# Search over strain along [010] under uniaxial stress for a target minimum direct gap in Mg2Cd3Te4Se (Cm)

Objective: a minimum direct gap of 1.046 eV ± 0.005 eV for Mg2Cd3Te4Se (Cm), reached by adjusting the strain along [010] under uniaxial stress. Method: PBE, run in GPAW. No settings other than -1.5, 0, +1.5 and +3 % can be run.

A first run at 0 % gives a value of 1.102 eV.

Too high. With one point the trend is unknown, so −1.5 % is tried next, giving 1.047 eV.

This agrees with the target within tolerance, which ends the search.